## Screening crystals that contain titanium for a crystal with a given density

Which of 12 crystals that contain titanium has a density of 7.336 g/cm³, within 0.200 g/cm³? We calculate the density one candidate at a time with PBE in CP2K 2026.2. Here are the candidates with their known mean atomic masses:

| candidate | structure | mean atomic mass (u) |
|---|---|---|
| TiWSeS | P3m1 | 86 |
| TiAlIrRu | P4mm | 92 |
| Ti2CuPt | P4mm | 89 |
| HfTi3As3C | R3m | 70 |
| TiMoC | P3m1 | 52 |
| ZrHfTi2O8 | C222 | 41 |
| HfTi3O8 | P-4m2 | 38 |
| ZrTiTaV | Pmm2 | 93 |
| TiCuSn | P6_3mc | 77 |
| TiSi3O8 | Cmmm | 22 |
| TiSn3O8 | R-3 | 44 |
| Ti3SiO8 | Cmmm | 25 |

Earlier results for crystals that contain titanium point to a trend. A higher mean atomic mass mostly comes with a higher density, so we pick candidates accordingly.

We start with Ti3SiO8. Its density comes out as 4.140 g/cm³. Because the result is too low, HfTi3As3C is calculated next. Its mean atomic mass of 70 u is higher, and it yields 7.201 g/cm³. This crystal meets the target, and the search ends after two runs.